### Adjustment of the thickness of a film with (100) faces for a chosen minimum direct gap of Al2O3 (C2/m)

The question here is at which thickness of a film with (100) faces the minimum direct gap of Al2O3 (C2/m) reaches 4.33 eV, within 0.01 eV. I answered it with PBEsol calculations in GPAW. Only a fixed set of settings could be run, namely 5.7, 11.5, 17.2 and 22.9 Å.

At 22.9 Å, the first calculation yielded 4.59 eV. Since the first result, taken at the outermost setting, was too high, only one direction was left to explore. The next run used 17.2 Å and returned 4.58 eV. The change was in the right direction but too small. A run at 5.7 Å gave 4.33 eV. This falls within the tolerance, and the search was complete.